# Which of the crystals that contain titanium has the wanted density

We search 10 crystals that contain titanium for one with a density of 8.434 g/cm³, within 0.200 g/cm³. One candidate at a time is calculated with LAK in VASP 6.6.1.

Below, the candidates are listed together with their mean atomic mass, which is known beforehand.

```
candidate          mean atomic mass (u)
ZrTi6N7 (R-3m)                     34.0
TiSiC2 (P3m1)                      25.0
HfTi4CrN6 (P3m1)                   42.2
TiSn3O8 (I-42m)                    44.3
TiAl2Ni (P4/mmm)                   40.1
HfTi2Pb3O9 (P4mm)                  69.3
BaTiSnPbO6 (Pm)                    60.7
Ti4WC5 (R-3m)                      43.5
SrCaTi2O6 (Cmcm)                   31.9
TiSiO4 (F-43m)                     23.3
```

Earlier results for crystals that contain titanium show that those with a higher mean atomic mass mostly have a higher density. This rule guides the choice of the next candidate.

We start with TiAl2Ni, which gives 4.695 g/cm³. The value is short of the target, so a crystal with a higher mean atomic mass comes next. For HfTi2Pb3O9, with 69.3 u, the result is 8.417 g/cm³. The result lies within the tolerance around the target, which makes this crystal the answer to the search.